# Finding a crystal with a chosen band gap among crystals that contain magnesium

Which of 13 crystals that contain magnesium has a band gap of 0.493 eV, within 0.100 eV? We calculate the band gap for one candidate at a time. Each run uses PBE in GPAW. Before these calculations, all structures were relaxed with PBEsol. The table below lists the candidates with their known mean atomic mass.

| candidate | mean atomic mass (u) |
|---|---|
| Mg3Te2Se (Immm) | 68 |
| MgCd2Pb (P6_3/mmc) | 114 |
| Mg3Sb2 (P-3m1) | 63 |
| MgZn5O6 (Cm) | 37 |
| MgHfCu2Se4 (P-3m1) | 81 |
| Mg6TeSeO12 (R-3) | 27 |
| MgGeN2 (R3m) | 31 |
| MgAg2SiTe4 (Ama2) | 97 |
| MgZnGe2O6 (Cm) | 33 |
| Ba2MgWO6 (Fm-3m) | 58 |
| MgNiH2 (P4/mmm) | 21 |
| MgBe2N2 (P-3m1) | 14 |
| MgIn2Pb (P6_3/mmc) | 115 |

Earlier results for crystals that contain magnesium show a trend. Those with a higher mean atomic mass mostly have a smaller band gap. We use this to choose the next candidate. First comes MgIn2Pb. The calculated band gap is 0.000 eV. We are below the target. Next is MgAg2SiTe4, with a lower mean atomic mass of 97 u. Its result is 0.000 eV. The last result is too low. We therefore try Mg3Te2Se, whose mean atomic mass of 68 u is lower. This gives 0.488 eV. This is the crystal we were looking for. The search stops here.